At which biaxial strain in the (001) plane does the minimum direct gap of Si3GeSn2N8 (C2) reach 1.79 eV, within 0.01 eV? We answered this with calculations using PBE in Quantum ESPRESSO. Calculations are available only at -1.6, -0.8, 0, +0.8 and +1.6 %, so the answer is limited to these settings.

Starting at 0 %, we obtain 1.86 eV. Since the value is too high and one run cannot tell which way to go, we checked +0.8 % as well and found 1.79 eV. The result falls within the tolerance, so no further runs are needed. In total the search took two runs.